We want to find, among 13 crystals that contain indium, one whose shear modulus is 112.94 GPa to within 4.00 GPa. Each candidate is calculated in turn with PET-OMat-S+D3(BJ) in UPET.

Earlier calculations provide the volume per atom of each candidate, and we list these values here.

<table>
<tr><th>candidate</th><th>structure</th><th>volume per atom (Å³)</th></tr>
<tr><td>Sc7InN8</td><td>P2/m</td><td>11.41</td></tr>
<tr><td>In3BiS6</td><td>P2_1/m</td><td>22.86</td></tr>
<tr><td>GaIn2B3P3N3</td><td>P31m</td><td>13.05</td></tr>
<tr><td>InSbTe2S</td><td>R3m</td><td>28.37</td></tr>
<tr><td>Sc2Ga3InN6</td><td>P3m1</td><td>10.64</td></tr>
<tr><td>AlIn3SbAsP2</td><td>Pm</td><td>26.99</td></tr>
<tr><td>Mg2In2Te2Se3</td><td>P-3m1</td><td>27.70</td></tr>
<tr><td>AlGa4In2Sb7</td><td>Imm2</td><td>30.55</td></tr>
<tr><td>InBi2SbTe4Se2</td><td>Cm</td><td>30.43</td></tr>
<tr><td>YScIn2N4</td><td>P4mm</td><td>12.83</td></tr>
<tr><td>Y2Sc2InN5</td><td>C2/m</td><td>12.80</td></tr>
<tr><td>In8Se5S3</td><td>Cm</td><td>28.32</td></tr>
<tr><td>Al3GaIn4Se6S2</td><td>P3m1</td><td>25.81</td></tr>
</table>

The choice is guided by a trend seen in earlier results for crystals that contain indium: a larger volume per atom mostly comes with a lower shear modulus.

The first candidate is Mg2In2Te2Se3, and its shear modulus comes out as 18.25 GPa.

Being below the target, this points to a smaller volume per atom, so we try Y2Sc2InN5 at 12.80 Å³. It yields 114.01 GPa.

That settles the search: this crystal is the one that was looked for.